The uniaxial stress of Bi2Sb2Te3Se3 (R3m) should come to 0.586 GPa, within 0.100 GPa. Runs with PBE+D3(BJ) in VASP 6.6.1 search for the strain along [1-100] under uniaxial stress that gives it. Calculations can be done at -2, -1, +1 and +2 % and at no other settings.

The first run, at +2 %, gives 1.142 GPa. The value so far is too high. Since more stretching needs more tensile stress, the next run uses −1 %, which gives −0.580 GPa. A straight line through the two latest runs hits the target at about +1.0 %. At +1 %, the nearest available setting, the result is 0.584 GPa. That is close enough to the target of 0.586 GPa, and the search stops after three runs.

Below are all runs from this page, in the order they were made.

\begin{tabular}{lr}
\hline
strain (\%) & uniaxial stress (GPa) \\
\hline
2 & 1.142 \\
-1 & -0.580 \\
1 & 0.584 \\
\hline
\end{tabular}